# A search among crystals of space group Pm for a chosen transverse speed of sound

Among 10 crystals of space group Pm, I looked for one with a transverse speed of sound of 3.31 km/s, within 0.04 km/s, calculating the transverse speed of sound with MACE-MPA-0 in MACE for one candidate at a time. The table below lists the mean atomic mass of each candidate, which was known beforehand:

```json
[
  {"candidate": "Zr2TiMoSi4", "mean atomic mass (u)": 54.83},
  {"candidate": "Si3Sn3N8", "mean atomic mass (u)": 39.46},
  {"candidate": "SiGePbN4", "mean atomic mass (u)": 51.99},
  {"candidate": "CoNi5PdIrSi8", "mean atomic mass (u)": 54.73},
  {"candidate": "NiPdIr2Si3Ge", "mean atomic mass (u)": 88.30},
  {"candidate": "TiNi3Si3Ge", "mean atomic mass (u)": 47.60},
  {"candidate": "Cs2Y2S3O", "mean atomic mass (u)": 69.48},
  {"candidate": "In3SbAsP", "mean atomic mass (u)": 95.35},
  {"candidate": "PtIrSiGe", "mean atomic mass (u)": 122.00},
  {"candidate": "HfTi2NiSi4", "mean atomic mass (u)": 55.66}
]
```

To choose the next candidate, I relied on earlier results for crystals of space group Pm: those with a higher mean atomic mass mostly show a lower transverse speed of sound.

1. The search began with Cs2Y2S3O, which gave 2.28 km/s.
2. As the value was too low, I moved to Si3Sn3N8, whose mean atomic mass of 39.46 u is lower. It gave 3.29 km/s.

This is the crystal sought. The search took two runs in total.